To find which of 8 crystals that contain nickel reaches a shear modulus of 49.1 GPa (within 1.0 GPa), candidates were run one by one with EAM in LAMMPS 22 Jul 2025. Below are the candidates with their mean nearest-neighbour distance, obtained in earlier calculations.

| candidate | structure | mean nearest-neighbour distance (Å) |
|---|---|---|
| CoNi2Pd | I4/mmm | 2.58 |
| NiCu7Ag2Pt2 | Pmm2 | 2.57 |
| NiAg7 | Cmmm | 2.82 |
| CoNiCu2 | P3m1 | 2.51 |
| Al5Ni | P4/mmm | 2.76 |
| CoNi4Cu | Cm | 2.49 |
| Fe2Co2NiPd3 | P2/m | 2.58 |
| NiPd3 | Cu3Au type | 2.71 |

As earlier results for crystals that contain nickel show, a larger mean nearest-neighbour distance usually means a lower shear modulus. Candidates are chosen with this in mind.

CoNiCu2 was calculated first and gives 60.4 GPa.

With the result too high, the search moves to CoNi2Pd, whose mean nearest-neighbour distance is 2.58 Å, a larger value. It yields 57.1 GPa.

A straight line through the last two results puts the target at a mean nearest-neighbour distance of about 2.75 Å. Of the remaining candidates, Al5Ni comes nearest (2.76 Å), and it gives 31.0 GPa.

Since the result falls short, NiPd3 is chosen for its smaller mean nearest-neighbour distance of 2.71 Å. Result: 53.2 GPa.

After four runs, the search ends without a candidate. The guiding rule and the data collected place the required mean nearest-neighbour distance between 2.71 Å and 2.76 Å, and no remaining untried candidate lies there. Closest result: NiPd3, with 53.2 GPa.